For BaSrTi2O6 (P4/mmm), we look for the biaxial strain in the (110) plane that gives a mean nearest-neighbour distance of 2.128 Å within 0.001 Å, using rigid-ion Morse calculations in LAMMPS. The setup permits runs at -1.5, -1, -0.5 and 0 %. No intermediate or further settings enter the calculation.

We start at 0 % and obtain 2.134 Å. So far the value is too high. We know that stretching a crystal usually moves its atoms apart. The next run therefore uses -0.5 % and returns 2.128 Å. That meets the tolerance, so no further run is needed.